I sought, among 9 crystals of space group I4/mmm, a crystal with a Fermi velocity of 16.2 ×10⁵ m/s within 0.5 ×10⁵ m/s. The Fermi velocity was computed with rSCAN in VASP 6.6.1, one candidate at a time.

I begin with the mean nearest-neighbour distance of the candidates, known from earlier calculations and given in the table below.

| candidate | mean nearest-neighbour distance (Å) |
|---|---|
| MnAu2 | 2.7745 |
| TaW2 | 2.7457 |
| VAl3 | 2.6445 |
| Sn | 3.3169 |
| In | 3.2818 |
| W2Mo | 2.7291 |
| TiW2 | 2.6996 |
| NbW2 | 2.7503 |
| TiAl3 | 2.7026 |

To choose among the candidates, I rely on a trend seen in earlier results for crystals of space group I4/mmm: where the mean nearest-neighbour distance is larger, the Fermi velocity is mostly higher as well.

A first calculation, for MnAu2, gives 8.7 ×10⁵ m/s.

Too low. The next choice is therefore In, with a larger mean nearest-neighbour distance of 3.2818 Å. Its result is 15.9 ×10⁵ m/s.

That matches the target of 16.2 ×10⁵ m/s, and the search among the crystals is complete.